This search sought the share of S replaced by Te giving CdS (wurtzite) a density of 5.2 g/cm³, within 0.1 g/cm³. All runs used PET-OMAD-S with UPET 0.3.1. Runs were possible only at 0, 25, 50, 75 and 100 %.

Run 1 was made at 50 % and gave 5.5 g/cm³. Since the result was too high and the direction was not yet known, a run at 100 % was added. It returned 5.8 g/cm³. The direction was wrong, so the search turned to 25 %, which gave 5.2 g/cm³. This met the target: at 25 % the result was 5.2 g/cm³, after three runs.